## The electronic permittivity of crystals of space group R3 and the search for a specified value

Which of 11 crystals of space group R3 has an electronic permittivity of 5.4, to within 0.1? To answer this, candidates are calculated one after another with PBE in VASP 6.6.1. The candidates and their band gap, as known from earlier calculations, are given in the table below.

| candidate | band gap (eV) |
|---|---|
| YAl2GaO6 | 4.1 |
| MgTi2GeO6 | 1.7 |
| Zr3Si3N8 | 2.4 |
| TiBe2GeO6 | 3.0 |
| Li2GeTeO6 | 1.8 |
| Al3BiO6 | 2.7 |
| ScGaBi2O6 | 3.0 |
| LiTa2AgO6 | 2.4 |
| NaLiZrMoO6 | 2.5 |
| LaYScAlO6 | 4.5 |
| ScGa3O6 | 3.1 |

For crystals of space group R3, earlier results indicate that the electronic permittivity is mostly lower where the band gap is larger. This trend is used to choose the next candidate. The search begins with Zr3Si3N8, which gives 7.1. This is too high, so a crystal with a larger band gap is taken next. The choice is YAl2GaO6, with a band gap of 4.1 eV, and it gives 3.9. Drawing a straight line through the two most recent results, one expects the target at a band gap of roughly 3.3 eV. Among those left, ScGa3O6 (3.1 eV) is nearest, and its result is 4.6. This is too low, so a crystal with a smaller band gap is taken next. The choice is NaLiZrMoO6, with a band gap of 2.5 eV, and it gives 5.5. This result matches the target within the tolerance, so the crystal is the one being looked for. The search required four runs.